## Among sheets that contain bromine, a crystal with a given electron affinity

Here 12 sheets that contain bromine are searched for an electron affinity of 4.405 eV, within 0.090 eV, with one candidate at a time calculated by PBE in GPAW 26.7.0.

Values of the mean nearest-neighbour distance for all candidates are available from earlier calculations and appear below.

| candidate | mean nearest-neighbour distance (Å) |
|---|---|
| Re3Te2Se2Br | 2.58 |
| Sr3CaCd4Br16 | 2.86 |
| Cr2IBr3Cl2 | 2.47 |
| ZnCdBr4 | 2.69 |
| MnBr2 | 2.71 |
| PbBrCl | 2.98 |
| InBr | 3.02 |
| VIBrO | 2.15 |
| GaAuBr4 | 2.62 |
| Hg2SnBr6 | 2.87 |
| Zn2SnBr6 | 2.67 |
| CaBr2 | 2.93 |

Since earlier results for sheets that contain bromine show a larger mean nearest-neighbour distance mostly going with a smaller electron affinity, the candidates are chosen accordingly.

For Cr2IBr3Cl2, the first candidate, the result is 4.761 eV. With the result above the target, Re3Te2Se2Br is chosen for its larger mean nearest-neighbour distance of 2.58 Å. It gives 5.013 eV. With Re3Te2Se2Br, the result moved further from the target, against the guide, so the mean nearest-neighbour distance alone does not settle the matter. The search goes on. Next, because the value is too high, comes MnBr2, whose mean nearest-neighbour distance of 2.71 Å is larger. Its result is 4.386 eV. The crystal thus meets the target within the tolerance, and the search ended.